Aim: find the biaxial strain in the (110) plane at which BaSrHfTiO6 (F-43m) has a mean nearest-neighbour distance of 2.1725 Å, within 0.0020 Å. Method: PBE, run in VASP 6.6.1. Calculations are limited to 0, +1.2, +2.4 and +3.6 %.

The first run, at 0 %, gives 2.1792 Å. The first run used the setting at one end of the range, and its value was too high. Only settings on one side remain, so +1.2 % is next. It gives 2.1729 Å. This is close enough, and the search ends.